At what strain along [100] under uniaxial stress does Ba2TiSnO6 (P4/mmm) reach a density of 6.359 g/cm³, to within 0.005 g/cm³? To find out, we run PBE calculations in SIESTA 5.4.2 at several settings. The set of settings that can be run is fixed to 0, +1, +2 and +3 %.

Running at 0 % first, we obtain 6.394 g/cm³. We know that stretching a crystal usually lowers its density. With the current value too high, the workflow steps to +2 % and obtains 6.327 g/cm³.

A linear estimate from the last two runs suggests +1.0 %. The nearest setting on offer is +1 %, and it gives 6.360 g/cm³. Since the value is within the tolerance, the workflow stops at this point.